**A crystal with a chosen shear modulus among crystals that contain sulfur**

Using PET-OMat-S+D3(BJ) in UPET, we calculate the shear modulus of 17 crystals that contain sulfur one after another until one reaches 37.4 GPa within 0.9 GPa.

The following table gives the formation energy of each candidate as obtained in earlier calculations.

```
candidate	structure	formation energy (eV/atom)
Cd2SeS	P3m1	-0.61
Li2CdSnS4	I-42m	-0.96
WMoSe2S2	Pm	-0.80
Zr3HfSi4S4	I4mm	-1.38
ZrHf2Se2S4	Cm	-1.57
Zn3TeS2	P3m1	-0.64
Ge2Sn2SeS7	P3m1	-0.39
Ga6In6Te5SeS6	P31m	-0.40
Bi4TeS5	C2/m	-0.38
W2Mo2SeS7	Cm	-0.93
Sc2Sb2Te3S3	Cm	-0.92
In3BiS6	P2_1/m	-0.62
Zr4HfPtS12	C2/m	-1.43
GeSn2Se5S	Cm	-0.32
Sc4Te3S3	Cm	-1.54
Sn3Se4S2	C2/m	-0.43
ZnHg2SeS2	P3m1	-0.34
```

Earlier results for crystals that contain sulfur show that those with a higher formation energy mostly have a lower shear modulus, and this trend guides the choice among the candidates. A first calculation for Zn3TeS2 gives 27.2 GPa. Since the result is too low, the next candidate has a lower formation energy. For WMoSe2S2 (-0.80 eV/atom), we obtain 37.4 GPa. This crystal meets the requirement, and no further candidates need checking.